### ZrSi3O8 (Fmm2): strain along [001] under uniaxial stress for a specified volume per atom

At which strain along [001] under uniaxial stress does ZrSi3O8 (Fmm2) have a volume per atom of 20.816 Å³, within 0.010 Å³? This is determined with PBE calculations in VASP. The answer must come from runs at -3, -2, -1 and 0 %, since these are the only settings that can be computed.

A first calculation at 0 % yields 20.890 Å³. The value is too high. Since stretching a crystal usually gives it more volume, the next run uses −1 %, which gives 20.823 Å³. The result lies within the tolerance, and no further runs are needed.